This search looks for a crystal among 10 crystals of space group Cmmm whose transverse speed of sound comes to 4.53 km/s, to within 0.03 km/s. Each is calculated in turn with rigid-ion Morse in LAMMPS.

For each candidate, mean nearest-neighbour distance is already known from earlier calculations:

| candidate | mean nearest-neighbour distance (Å) |
|---|---|
| Mg3ZnO4 | 2.106 |
| Ba3Ti2SnO9 | 2.163 |
| BaSr2Ti3O9 | 2.129 |
| TiSiGe2O8 | 1.873 |
| Ti2Sn3O10 | 1.982 |
| Sr3Zr2SnO9 | 2.221 |
| SnSiO4 | 1.842 |
| BaSr2Zr2SnO9 | 2.234 |
| Ba2CaTi3O9 | 2.128 |
| Ba2SrZr2SnO9 | 2.237 |

Earlier results on crystals of space group Cmmm show a trend: where mean nearest-neighbour distance is larger, transverse speed of sound is mostly lower. Candidates are chosen with this in mind.

First candidate: Ba3Ti2SnO9. Transverse speed of sound: 3.72 km/s.

The result is below target, so TiSiGe2O8, with a smaller mean nearest-neighbour distance of 1.873 Å, is next. It gives 5.42 km/s.

A straight line through the last two results puts the target at a mean nearest-neighbour distance of about 2.025 Å. Closest remaining: Ti2Sn3O10 (1.982 Å), giving 4.54 km/s.

This crystal meets the target within tolerance. The search stops here.